# Finding the pressure that gives FeSi (P2_13) a chosen volume per atom

At which pressure does the volume per atom of FeSi (P2_13) reach 10.826 Å³, within 0.020 Å³? Calculations with PBE in GPAW 26.7.0 answer this. The possible settings are 0, 2, 4, 6 and 8 GPa. Values between them were not calculated.

A first calculation at 0 GPa yields 11.119 Å³. The result so far was too high. Since pressure lowers the volume per atom, the next run used 4 GPa. It gave 10.925 Å³. A straight line through the last two runs reaches the target at about 6.0 GPa. The nearest available setting is 6 GPa. It gives 10.836 Å³. This is close enough to the target. The search took three runs in all.

Each run described above is listed below. The rows follow the order of the runs.

```
pressure (GPa)  volume per atom (Å³)
0                             11.119
4                             10.925
6                             10.836
```